### Setting the density of PbZrO3 (P4mm) by biaxial strain in the (001) plane

At what biaxial strain in the (001) plane does the density of PbZrO3 (P4mm) reach 7.93 g/cm³, within 0.02 g/cm³? Calculations with PBEsol in VASP answer this. Runs are possible only at -2, -1, 0, +1 and +2 %.

Start at 0 %. This gives 7.98 g/cm³.

The result is too high, and stretching a crystal usually lowers its density. So +1 % is the next setting. It yields 7.89 g/cm³. No available setting works. The results for 0 % and +1 % straddle the target of 7.93 g/cm³, yet neither is within the tolerance. We report +1 %, which gives 7.89 g/cm³. A linear estimate places the target at about +0.6 %.